We determine the strain along [001] under uniaxial stress at which the transverse strain of ZnCdSeS (Pmm2) reaches 0.355 % to within 0.060 %, using PBE calculations in VASP. No settings other than -1.6, -0.8, +0.8 and +1.6 % were included in the calculations.

The first calculation, at +0.8 %, gives -0.317 %. The present value is too low. Because a crystal that is stretched in one direction usually shrinks across it, the appropriate next setting is -1.6 %, and this yields 0.645 %.

A straight line through the last two runs reaches the target at approximately -0.88 %. The nearest available setting, -0.8 %, gives 0.325 %. As this matches 0.355 % within the tolerance, the procedure is complete after three runs.